The task is to find the biaxial strain in the (001) plane at which the in-plane stress of In3Se2S (Cm) reaches 0.97 GPa, within 0.20 GPa. We answer it with PBE+D3(BJ) calculations in VASP 6.6.1. Here the available settings are -3, -1.5, +1.5 and +3 %, and results exist for no others.

At +3 %, the first run gives a value of 2.07 GPa. The result up to now is too high. It is known that more stretching needs more tensile stress, so the setting should be changed in that sense, and we therefore try -1.5 %, obtaining -1.26 GPa.

On a straight line through the last two points, the target lies at about +1.5 %. The closest setting we can use is +1.5 %, and there the result is 1.11 GPa. This meets the target of 0.97 GPa within the tolerance, which ends the search.